The question for B2SbAs (R3m) is at which biaxial strain in the (11-20) plane its minimum direct gap reaches 1.45 eV, within 0.03 eV. I am answering it with HSE06@PBE calculations in GPAW. Before these calculations, the structures had been relaxed with PBEsol. For this question I am limited to the settings 0, +1.5, +3 and +4.5 %, and I cannot place runs between them.

My first calculation was at 0 %. The result is 2.14 eV.

Since the first value, taken at one end of the available settings, was too high, the remaining candidates all lie on a single side. Next comes +1.5 %, and it gives 1.96 eV.

From a straight line through the two most recent points, the target should be near +5.7 %. Running at +4.5 %, the closest available setting, gives 1.47 eV.

This result lies within the tolerance, and I ended the search at this point.